Using PBEsol in VASP, we look for the pressure at which the density of TaNbVN3 (P3m1) equals 10.486 g/cm³ to within 0.020 g/cm³. Keep in mind that calculations are available only at 0, 3, 6 and 12 GPa, so the answer has to be one of these settings.

We start at 0 GPa and obtain 10.296 g/cm³. So far the result is too low. Recall that pressure raises the density. Following that, we try 3 GPa next and obtain 10.387 g/cm³.

A straight line through the last two runs reaches the target at about 6.3 GPa. The nearest available setting is 6 GPa, which gives 10.476 g/cm³. That is within the tolerance, which ends the search after three runs.

To close, the table shows all runs in the order in which they were made.

```
pressure (GPa)  density (g/cm³)
0                        10.296
3                        10.387
6                        10.476
```